Out of 13 crystals that contain gallium, which has a minimum direct gap of 2.800 eV, within 0.090 eV? I computed candidates one after another with EV93 in VASP 6.6.1. Relaxation was done separately, with r2SCAN. For all candidates the mean atomic mass is known already:

```
candidate	structure	mean atomic mass (u)
Ga2O3	C2/m	37.5
AlGaAu2S4	I-4	77.4
AlGaCu2S4	I-4	44.0
Ga2O3	R3m	37.5
Zn2GaIn3O8	R-3m	48.1
Mg2GaIn3O8	R-3m	42.2
GaN	rock salt	41.9
GaN	wurtzite	41.9
Sc3GaN4	R-3m	32.6
GaAl3N4	R-3m	25.8
MgGa2Se4	I-42m	68.5
Ga2CuAgO4	P-6m2	46.9
Ga2O3	R-3c	37.5
```

For crystals that contain gallium, previous calculations show mean atomic mass and minimum direct gap mostly moving in opposite directions: a higher mean atomic mass, a smaller minimum direct gap. The choice follows from that. First candidate AlGaAu2S4, result 0.942 eV. Fell short. Next, Zn2GaIn3O8, whose mean atomic mass is lower at 48.1 u, gives 1.971 eV. Too low. A lower mean atomic mass should help, so the next candidate is Ga2O3 (C2/m), with a mean atomic mass of 37.5 u. It gives 2.817 eV. That is the one, so no further candidates need to be checked.